At what biaxial strain in the (11-20) plane does GaN (wurtzite) have a band gap of 1.787 eV, within 0.040 eV? This is determined by calculation, using PBEsol in VASP. The settings that can be calculated are 0, +1.2, +2.4 and +3.6 %. Values in between cannot be run.

The initial run was made at 0 % and gave 1.901 eV. Because the first setting was at the edge of the range and its value was too high, the remaining settings all lie in one direction. +2.4 % follows and returns 1.479 eV. On a linear estimate the target lies at roughly +0.6 %, so the next run was at +1.2 %. It gives 1.694 eV. The search ends without a match. Settings 0 % and +1.2 % are adjacent and bracket the target of 1.787 eV, yet both fall outside tolerance. +1.2 % comes closest with 1.694 eV, and linear interpolation places the target at roughly +0.7 %.